Question: which of 11 lutetium-doped crystals that contain oxygen has a change in volume per atom of 1.2 %, within 0.2 %? The change in volume per atom is calculated with PBEsol in the unnamed code, one candidate at a time.

The distance to the site's neighbours of each candidate is known from earlier calculations and listed below.

| candidate | crystal structure | defect | mean distance to neighbours (Å) |
|---|---|---|---|
| SrTiO3 | I4/mcm | Lu-doped, cell of 40 atoms | 2.6533 |
| SrSc2O4 | Cmcm | Lu-doped, cell of 42 atoms | 2.2095 |
| Sr3V2O8 | R-3m | Lu-doped, cell of 26 atoms | 2.6176 |
| WO3 | P4/ncc | Lu-doped, cell of 32 atoms | 2.1021 |
| La2O3 | Ia-3 | Lu-doped, cell of 40 atoms | 2.2734 |
| PbTiO3 | P4mm | Lu-doped, cell of 40 atoms | 2.1277 |
| Ce2YO3 | P-3m1 | Lu-doped, cell of 24 atoms | 2.2818 |
| YTaO4 | C2/c | Lu-doped, cell of 24 atoms | 2.3200 |
| Y2O3 | C2/m | Lu-doped, cell of 30 atoms | 2.3272 |
| HfNb3O6 | R-3 | Lu-doped, cell of 40 atoms | 2.1769 |
| ZrSO | P4/nmm | Lu-doped, cell of 24 atoms | 2.2420 |

For lutetium-doped crystals that contain oxygen, a larger distance to the site's neighbours has mostly gone with a smaller change in volume per atom in earlier results, and the choice follows this.

For Lu-doped Sr3V2O8, the first candidate, the change in volume per atom is -2.6 %. The result is below the target. A smaller distance to the site's neighbours is needed, so Lu-doped Y2O3 (2.3272 Å) comes next and gives -0.5 %. To raise the result, the next crystal has a smaller distance to the site's neighbours: Lu-doped SrSc2O4, 2.2095 Å, giving 1.0 %. This crystal meets the target 1.2 %, and the search ends.